### Search over share of W replaced by Ta for a target lattice parameter a in W (bcc)

Calculations with PBEsol in VASP are used to find the share of W replaced by Ta at which the lattice parameter a of W (bcc) equals 3.2454 Å to within 0.0060 Å. No settings other than 0, 25, 50, 75 and 100 % can be run.

Run 1 at 25 %: 3.1808 Å. The result lies below the target. A second run at 0 % is made to find the direction and yields 3.1561 Å. The last two runs, joined by a straight line, point to roughly 90 %. Run at 100 %: 3.2817 Å. By a linear estimate the target lies at about 71 %. The nearest setting, 75 %, is run next and gives 3.2441 Å. That meets the target of 3.2454 Å within the set tolerance, so no further runs are needed.